The aim here is to find the biaxial strain in the (001) plane at which ZrHfO4 (Pc) has a volume per atom of 10.995 Å³ to within 0.020 Å³. We address this with PBEsol in GPAW 26.7.0. Runs are available at -2.4, -1.6, -0.8 and 0 % and at no other settings.

The first run, at 0 %, gives 11.099 Å³.
The value so far is too high. Since stretching a crystal usually gives it more volume, the next run moved to -0.8 %, which gave 10.982 Å³.
This is within the tolerance of the target value, so the search ends here after two runs.